Searching crystals that contain gallium for the desired volume per atom

This section follows a search through 10 crystals that contain gallium for a volume per atom of 20.49 Å³, with a tolerance of 0.60 Å³, where each candidate was calculated in turn with vdW-DF3-opt2 in Quantum ESPRESSO 7.5.

The candidates are listed below together with their mean atomic mass, known in advance.

| candidate | structure | mean atomic mass (u) |
|---|---|---|
| GaAgTe2 | P-4m2 | 108.2 |
| GaN | P4_2/mnm | 41.9 |
| GaCo | CsCl type | 64.3 |
| GaInO3 | P6_3/mmc | 46.5 |
| GaCd2AgSe4 | I-42m | 89.8 |
| GaAuS2 | I-42d | 82.7 |
| Ga2In4As3N3 | P3m1 | 72.1 |
| Ba6AlGaO10 | I-42m | 60.0 |
| Ga2In4As3P3 | P3m1 | 76.4 |
| Al3Ga2InP6 | P3m1 | 43.4 |

Earlier results for crystals that contain gallium show that those with a higher mean atomic mass mostly have a larger volume per atom, and this guided the choice of candidates.

1. The search begins with Ba6AlGaO10, which gives a volume per atom of 17.06 Å³.
2. To raise the value, the search moves to a higher mean atomic mass and takes Ga2In4As3N3 (72.1 u), which gives 20.08 Å³.

This crystal meets the target within the tolerance and ends the search.